It was to be determined which of 11 crystals of space group P-4m2 has a Fermi velocity of 3.268 ×10⁵ m/s within 0.080 ×10⁵ m/s. Candidates were calculated one after the other using VASP at the r2SCAN level. Prior to these calculations, the structures were relaxed with PBE.

For all candidates, the mean atomic mass was known beforehand. The values are given below.

| candidate | mean atomic mass (u) |
|---|---|
| GePb2C | 124.76 |
| CdCuS2 | 60.02 |
| NbSiC2 | 36.25 |
| Cu2SeO | 55.52 |
| Ti2HF | 28.93 |
| Cr2HF | 31.00 |
| Zr2HF | 50.61 |
| TaSiC2 | 58.26 |
| MgCuS2 | 37.99 |
| ZnCuS2 | 48.26 |
| MoSiC2 | 37.01 |

Since, for crystals of space group P-4m2, a higher mean atomic mass has mostly been accompanied by a higher Fermi velocity in earlier results, candidates are chosen with this in view. The search was started with Cu2SeO. Its Fermi velocity was found to be 4.645 ×10⁵ m/s. The value exceeds the target. Accordingly, Ti2HF, whose mean atomic mass is lower at 28.93 u, was calculated next and yielded 2.211 ×10⁵ m/s. A linear estimate from the last two results placed the target at a mean atomic mass of about 40.48 u. The nearest candidate left was MgCuS2 (37.99 u), which gave 2.550 ×10⁵ m/s. Since the last result was too low, a candidate with a higher mean atomic mass was taken. For Zr2HF (50.61 u), 3.500 ×10⁵ m/s was obtained. Drawing a straight line through the previous two results pointed to a mean atomic mass of about 47.53 u. Among those left, ZnCuS2 (48.26 u) was closest. Its result was 3.252 ×10⁵ m/s. This crystal meets the tolerance and is recorded as the result of the search, which required five runs.